For Si3SnO8 (C2/m), we look for the biaxial strain in the (010) plane that brings the minimum direct gap to 5.50 eV, to within 0.02 eV, using HSE06@PBE calculations in GPAW 26.7.0. The geometries come from an earlier relaxation with PBEsol. Runs can be done only at -2, -1, 0, +1 and +2 %, and at no other settings.

The search opens with a run at 0 %. The result is 5.36 eV. Since the result is below the target and one run cannot show the way, the next run is at +1 %. It comes out at 5.25 eV. A straight line through the last two runs reaches the target at about −1.3 %. The nearest available setting is −1 %, which gives 5.49 eV. This result is within tolerance, and the search is done.

The table below lists every run described above, in the order in which it was made.

| strain (%) | minimum direct gap (eV) |
|---|---|
| 0 | 5.36 |
| 1 | 5.25 |
| −1 | 5.49 |